**Mean nearest-neighbour distance of ZrRuAs (P-62m) as a function of shear strain between [11-20] and [0001], and where it meets the target**

For ZrRuAs (P-62m), the aim is to find the shear strain between [11-20] and [0001] at which the mean nearest-neighbour distance becomes 2.5972 Å, within 0.0008 Å. This was done with r2SCAN, using VASP 6.6.1. Keep in mind that we can run it at 0, +1.12, +2.25 and +3.38 %, and at no other setting.

At 0 %, the first calculation gave 2.6130 Å. Next comes +1.12 %, with a result of 2.6084 Å. The reason for this choice is that the first run, at an end of the available settings, gave a value that was too high, which leaves only one side open. Drawing a straight line through the last two results puts the target at roughly +3.8 %. The closest setting I could use was +3.38 %, and it gave 2.5970 Å. That meets the target within the tolerance, so there was no need to go further. In all, the search used three runs.

The table below lists every run from the steps above, in the order they were done.

```
strain (%)  mean nearest-neighbour distance (Å)
0                                        2.6130
1.12                                     2.6084
3.38                                     2.5970
```